# Cd3TeSeS (Imm2): minimum direct gap as controlled by thickness of a film with (010) faces

Using PBEsol in GPAW, the thickness of a film with (010) faces was adjusted from run to run to bring the minimum direct gap of Cd3TeSeS (Imm2) to 1.168 eV, within 0.030 eV. Geometry relaxation was done separately with PBE, and the resulting structures were used as they stood. The available settings are limited to 4.4, 6.6, 8.9 and 11.1 Å.

At 4.4 Å, the starting point, the result is 1.601 eV. The first run used a setting at one end of the available range, and its value was too high. Only settings on one side therefore remain, and the next is 8.9 Å, which gives 1.098 eV. The runs at 4.4 Å and 8.9 Å enclose the target, so the next setting is 6.6 Å, between them. The result is 1.181 eV. The result falls within the tolerance, which completes the search.